We look for the share of Ru replaced by Cd at which RuO2 (rutile) has a distance to the site's neighbours of 2.242 Å. A deviation of up to 0.006 Å is accepted. The calculations use GFN1-xTB in tblite. Calculations are available only at 0, 6.25, 12.5 and 25 %.

The search starts at 12.5 %. The result is 2.256 Å.

The first value lies above the target. One run cannot tell which way to move. A second run at 6.25 % gives 2.241 Å.

The result falls inside the tolerance. The search is complete.